## GaN (wurtzite): adjusting the isotropic strain to reach a set shortest interatomic distance

Problem: at which isotropic strain does the shortest interatomic distance of GaN (wurtzite) reach 1.931 Å, within 0.001 Å? We answer this with r2SCAN calculations in the unnamed code. Calculations are available only at the following settings: -1.95, -0.87, -0.69, 0, +0.86, +1.3, +1.47, +2.32, +3.14, +3.74, +4.11 and +5.67 %.

At 0 %, the first result is 1.946 Å. So far the result is too high. We know that stretching the lattice lengthens the bonds. Following that, the next run uses -0.87 % and yields 1.929 Å. A straight line through the last two runs reaches the target at about -0.77 %. The nearest available setting is -0.69 %, which gives 1.932 Å. With this result inside the tolerance, the search ends after three runs.